## Finding the pressure that gives AlB2N3 (Cm) a chosen lattice parameter c

For AlB2N3 (Cm), we look for the pressure that gives a lattice parameter c of 3.080 Å (within 0.007 Å). Calculations with LDA in CP2K will tell us. Our choice is limited to 0, 3, 6 and 12 GPa. Any other setting is outside what we can compute.

Run one, at 0 GPa, gives 3.152 Å. So far the value is too high. Since pressure usually shortens the lattice parameters, the search moves to 3 GPa. That run gives 3.115 Å. Draw a straight line through the last two runs. It reaches the target at about 5.8 GPa. The nearest available setting is 6 GPa. It gives 3.082 Å. This is within the tolerance, and the search ends. In total we made three runs.